The aim is to find, among 9 crystals that contain boron, one whose volume per atom equals 9.1 Å³ within 0.3 Å³. Candidates are calculated one at a time with PBE, using VASP 6.6.1.

For each candidate, the mean atomic mass is available in advance, as listed below.

```
candidate,structure,mean atomic mass (u)
ZrCo3B3C,P6_3/m,39.1
B3SbN2,I-4m2,30.4
Ti3NbFe2B,Fd-3m,51.3
V8Mn15B6,Fm-3m,44.7
In5BSbAs4P,Pm,86.4
Tm2MnB4,Ibam,62.3
FeSi4B5,R3m,22.2
B3SbAs2,Cc,50.7
AlB3Sb2P2,Amm2,45.6
```

For crystals that contain boron, earlier results indicate that the volume per atom is mostly larger where the mean atomic mass is higher. This trend guides the search.

V8Mn15B6 is calculated first and gives a volume per atom of 10.5 Å³. The value is too high. We therefore turn to ZrCo3B3C, whose mean atomic mass is lower at 39.1 u, and obtain 9.0 Å³. It is the crystal that was looked for, and the search ends here.